**Target volume per atom for GaSb (wurtzite): search over pressure**

The aim is to find the pressure at which the volume per atom of GaSb (wurtzite) reaches 28.00 Å³, within 0.09 Å³. This is determined by calculations with PBEsol in the unnamed code. Runs can be performed at 0, 1, 2, 3 and 4 GPa, and at no other setting.

At 0 GPa, the first run yields 28.49 Å³.

It is known that pressure lowers the volume per atom. As the value was too high, the search moved to 1 GPa, and the result was 27.95 Å³.

This is within the tolerance, and the search was stopped after two runs.